Finding the biaxial strain in the (001) plane that gives NaAlSi (P4/nmm) a chosen Drude plasma energy

This section determines the biaxial strain in the (001) plane that brings the Drude plasma energy of NaAlSi (P4/nmm) to 1.86 eV within 0.01 eV. The calculations use PBEsol in VASP 6.6.1. The calculations cover only the settings -2, -1, 0, +1 and +2 %.

At +2 %, the starting point, the calculation yields 2.18 eV. With the first run at the outermost setting and its value too high, all remaining settings lie on a single side. The calculation therefore continues with 0 %, which yields 1.99 eV. A linear estimate from the last two runs places the target near −1.4 %. We run at −1 %, the closest available setting, and obtain 1.86 eV. This lies within the tolerance, and the search ends after three runs.